**A worked search: matching a target density among crystals of space group I4/mmm that contain oxygen**

Which of 11 crystals of space group I4/mmm that contain oxygen has a density of 6.9 g/cm³, within 0.2 g/cm³? We calculate the density with MACE-MPA-0+D3(BJ) in MACE 0.3.16, one candidate at a time.

Here is the mean atomic mass of each candidate, known before the search begins.

```
candidate,mean atomic mass (u)
Mg4ZnO5,24.26
LiCuO,28.83
K2HgO2,62.16
SrO2,39.87
La2Ag2Ge3O10,51.26
Gd2SeO2,85.09
Gd2TeO2,94.82
La2Hf3Ag2O10,69.94
Lu2MgO4,62.61
Gd2SO2,75.71
Sr2SnO4,51.14
```

For crystals of space group I4/mmm that contain oxygen, earlier results suggest that a higher mean atomic mass usually goes with a higher density. This helps us decide which candidate to try. The first candidate is La2Hf3Ag2O10, and its density comes out as 8.1 g/cm³. Too high. The next candidate should have a lower mean atomic mass, so we take La2Ag2Ge3O10, at 51.26 u, and get 7.0 g/cm³. This is within the tolerance of the target, so this crystal is the one we were looking for.